Tuning the volume per atom of MgZn2O3 (P3m1) by biaxial strain in the (0001) plane

At which biaxial strain in the (0001) plane does the volume per atom of MgZn2O3 (P3m1) come to 11.989 Å³, within 0.020 Å³? We answer this with CHGNet 0.3.0 calculations in the chgnet package. Calculations are available only at -3, -2, -1 and 0 %.

The first run, at 0 %, gives 12.345 Å³. It is known that stretching a crystal usually gives it more volume. As the result was too high, the search moved to -1 % and obtained 12.235 Å³. A straight line through the two most recent points meets the target near -3.2 %. The run at -3 %, the nearest possible setting, yields 11.982 Å³. This result lies within the tolerance, which ends the search after three runs.

For reference, the table gives all runs in the sequence in which they were performed.

```
strain (%),volume per atom (Å³)
0,12.345
-1,12.235
-3,11.982
```